Using LAMMPS 22 Jul 2025 with Stillinger-Weber, we search for the biaxial strain in the (100) plane giving Cd5TeSe2S2 (I-4m2) a volume per atom of 27.9 Å³, within 0.1 Å³. We can run at -0.75, 0, +0.75 and +1.5 % only.

First, at 0 %: 27.6 Å³. So far the result is too low. Given that stretching a crystal usually gives it more volume, +1.5 % is the natural next step, and it gives 28.2 Å³. Next, a linear estimate: about +0.75 %. The nearest available setting is +0.75 %, and it gives 27.9 Å³. Since this falls within the tolerance, no further run is needed.